Target: a density of 8.143 g/cm³, with a tolerance of 0.200 g/cm³, from a pool of 14 crystals that contain aluminium. We calculate candidates one by one with PBE in VASP 6.6.1. Listed below is the known mean atomic mass for each of the candidates.

```
candidate     structure  mean atomic mass (u)
Al2GaInN4         P-42m                    37
Al5CuAg           P-6m2                    44
Y4AlN5             C2/m                    45
ScAl8Cu4         I4/mmm                    40
AlRh2            I4/mmm                    78
MgAl2In2CdS8       Imm2                    48
HfAl2CdO6         P-3m1                    44
AlBi3N4           P-43m                    89
SrAl3Ga            F222                    48
Al5InP6            P31m                    36
Al4Ga4Sb5As3       P3m1                    76
Al4Ga2InAs6P         Cm                    60
AlInCo2Cu2         P3m1                    64
La2YAlO6            R-3                    49
```

Among crystals that contain aluminium, a higher mean atomic mass has mostly gone with a higher density in earlier results. That guides which candidate we try. The first calculation, for Al2GaInN4, gives a density of 5.036 g/cm³. Too low. We move to a higher mean atomic mass and take AlInCo2Cu2, with 64 u, which gives 7.630 g/cm³. Too low, which points to a higher mean atomic mass. Al4Ga4Sb5As3, at 76 u, gives 4.583 g/cm³. Al4Ga4Sb5As3 went the wrong way despite its mean atomic mass. So mean atomic mass alone does not decide it, and the search goes on. Since that is too low, we choose AlBi3N4, with a higher mean atomic mass of 89 u, and obtain 8.110 g/cm³. AlBi3N4 gives 8.110 g/cm³, close enough to 8.143 g/cm³, and we stop after four runs.